# Search among crystals of space group Immm that contain oxygen for a given volume per atom

Goal: find which of 12 crystals of space group Immm that contain oxygen has a volume per atom of 8.842 Å³, within 0.300 Å³. The volume per atom is calculated for one candidate at a time with r2SCAN in VASP.

For guidance, the known mean atomic mass of all candidates:

\begin{tabular}{lr}
\hline
candidate & mean atomic mass (u) \\
\hline
HfTi3O8 & 37.5 \\
Na2NiO2 & 27.3 \\
GaO & 42.9 \\
ZrSn3O8 & 47.9 \\
WSi3O8 & 33.0 \\
Mg5Zn2O7 & 26.0 \\
NbV2SnO8 & 36.8 \\
GeSn3O8 & 46.4 \\
Sr2CuS2O & 53.2 \\
Sr3Cd2O5 & 56.8 \\
Ba2CuO3 & 64.4 \\
Sc2TaNbO8 & 41.0 \\
\hline
\end{tabular}

The choice follows earlier results for crystals of space group Immm that contain oxygen: those with a higher mean atomic mass mostly have a larger volume per atom as well.

The first candidate is HfTi3O8. Its volume per atom comes out as 10.938 Å³. The value lies above the target. A lower mean atomic mass is called for, and WSi3O8, at 33.0 u, gives 8.725 Å³. Close enough to 8.842 Å³, so this crystal is the one looked for.